Which of 10 crystals of space group I4/mmm that contain sulfur has an elastic constant C44 of 40.2 GPa, within 0.9 GPa? The elastic constant C44 is calculated with PET-MAD-S 1.6 in UPET, one candidate at a time. Values of the formation energy from earlier calculations are collected below for all candidates.

| candidate | formation energy (eV/atom) |
|---|---|
| Pb3Te2S | −0.5365 |
| Pb5Te4S | −0.5273 |
| Sn5Te4S | −0.2788 |
| Zn3Te2S | −0.3667 |
| Mg5Te4S | −1.0903 |
| Cd4PbS5 | −0.7074 |
| Hg5Te4S | −0.0515 |
| Sn3Te2S | −0.2837 |
| Mg4PbS5 | −1.4053 |
| Sr3Sc2S6 | −2.2798 |

Guiding the choice here is a trend from earlier results for crystals of space group I4/mmm that contain sulfur, in which a higher formation energy mostly comes with a lower elastic constant C44.

First, Zn3Te2S is calculated, giving 28.7 GPa. Mg5Te4S follows, as its formation energy of −1.0903 eV/atom is lower and the last result was too low. The result is 32.7 GPa. Too low. Next comes Mg4PbS5, whose formation energy is lower at −1.4053 eV/atom, and it gives 40.5 GPa. This is within the tolerance of the target, so this crystal is the one sought.